The aim is to find the pressure at which Hf2SnPbO6 (P4/mmm) has a mean nearest-neighbour distance of 2.2046 Å, to within 0.0020 Å. Calculations were performed with PBEsol using GPAW. Results exist for the settings 0, 3, 6 and 9 GPa only. Intermediate settings were not computed.

The search begins at 0 GPa, where the result is 2.2280 Å. As pressure usually brings the atoms closer together, and the value obtained so far was too high, the search continued with 3 GPa. The result was 2.2161 Å. From the last two points, a linear estimate puts the target at roughly 5.9 GPa. The nearest setting is 6 GPa, where the result is 2.2050 Å. The result is close enough to 2.2046 Å, so no further runs are needed. The search took three runs.